We search 12 crystals of space group Pm-3m for a density of 17.0 g/cm³, within 0.3 g/cm³, calculating one candidate at a time with BLYP in VASP. What we know beforehand is the mean atomic mass of every candidate, listed here:

| candidate | mean atomic mass (u) |
|---|---|
| Sr3SnO | 79.51 |
| Ti3AlC | 36.52 |
| Tl | 204.38 |
| Cd | 112.41 |
| Lu | 174.97 |
| Na | 22.99 |
| Ge | 72.63 |
| Rh | 102.91 |
| Fe | 55.84 |
| Pt | 195.08 |
| Mg | 24.30 |
| Sb | 121.76 |

Earlier results for crystals of space group Pm-3m show that those with a higher mean atomic mass mostly have a higher density, and we use this to guide the choice of the next candidate. Sb is calculated first, and its density is 6.2 g/cm³. The value is too low. A higher mean atomic mass should help, so we take Pt, whose mean atomic mass is 195.08 u, and obtain 16.8 g/cm³. This crystal satisfies the target of 17.0 g/cm³, which ends the search.